## How to screen crystals of space group I-4 for a target band gap

Using mBJ in VASP 6.6.1, we will calculate the band gap of 14 crystals of space group I-4 one by one until we find one at 4.344 eV, allowing a deviation of 0.100 eV. These calculations start from structures that had already been relaxed with r2SCAN.

As a starting point, the known mean atomic mass of every candidate is listed in the table below.

```
candidate,mean atomic mass (u)
BaZrHfPbO6,71
CdCuAgSiS4,55
Mg2GeSnAs4,67
LuV2BiO8,51
HfTiGe2O8,42
InAsS4,53
GaAsS4,45
Hg2GeSe4,113
SrCaNbGaO6,39
In2HgSe4,107
SnSiO4,35
AlAsS4,38
LiCdAgSiS4,48
KLaZrSnO6,48
```

Here a trend helps: among crystals of space group I-4, a higher mean atomic mass mostly goes with a smaller band gap, according to earlier results. This guides which candidate to try next.

1. First on the list is LiCdAgSiS4, which gives a band gap of 2.845 eV.
2. This is too low, so a crystal with a lower mean atomic mass is taken next: SnSiO4, with 35 u. It gives 5.618 eV.
3. A straight line through the last two results puts the target at a mean atomic mass of about 41 u. Among the crystals left, HfTiGe2O8 comes nearest (42 u), and it gives 3.666 eV.
4. From the last two results, a linear estimate points to a mean atomic mass of roughly 40 u. We try SrCaNbGaO6, whose mean atomic mass of 39 u is nearest, and obtain 4.373 eV.

This is the crystal we were looking for, so the search is finished.